For CdCl2 (R-3m), the electron affinity is to be brought to 4.692 eV, within 0.020 eV, by varying the number of layers. Calculations with LDA in GPAW supply the values. The crystal structures were relaxed beforehand with PBE+D3(BJ). Results can be obtained at 1, 2, 3 and 5 layers, but not at intermediate settings.

Starting at 3 layers, the calculation returns 4.796 eV.

This is too high, and one run does not show which direction to take. A second run at 5 layers gives 4.872 eV.

The result went the wrong way, so the next setting, 1 layer, lies on the other side. It gives 4.472 eV.

Since the target falls between the values at 1 layer and 3 layers, 2 layers is tried next. It gives 4.702 eV.

The search ends here, after four runs. The result is within the tolerance.